## Selection by elastic constant C11 among crystals of space group P-3m1 that contain oxygen

This entry records a search among 10 crystals of space group P-3m1 that contain oxygen for one with an elastic constant C11 of 201 GPa, to within 8 GPa. Candidates are calculated one after another using PBEsol in the unnamed code. The table below lists the formation energy of the candidates, taken from previous calculations.

| candidate | formation energy (eV/atom) |
|---|---|
| GaInCu2O4 | -1.2162 |
| Sr2MnSnO6 | -2.1788 |
| AlGa2InO6 | -2.0450 |
| ScInW2O8 | -2.3058 |
| ScInCu2O4 | -1.7812 |
| Ba2Ti3PbO9 | -2.9371 |
| ScGaCu2O4 | -1.8702 |
| Ba2SrTi3O9 | -3.2303 |
| Ba3Ti2SnO9 | -2.9207 |
| LaScAl2O6 | -3.1549 |

The choice is guided by a trend seen in earlier results for crystals of space group P-3m1 that contain oxygen: where the formation energy is higher, the elastic constant C11 is mostly lower.

For Ba3Ti2SnO9, the first candidate, the calculation gave 317 GPa. The result exceeds the target. The next candidate is therefore AlGa2InO6, whose formation energy is higher at -2.0450 eV/atom. Its result was 296 GPa. As the value is too high, the search moved to a higher formation energy, choosing GaInCu2O4 (-1.2162 eV/atom). The calculation gave 189 GPa. The value lies below the target. The next calculation was for ScInCu2O4, which has a lower formation energy (-1.7812 eV/atom), and the result was 197 GPa. The result matches the target of 201 GPa, so this is the crystal that was looked for. The search took four runs.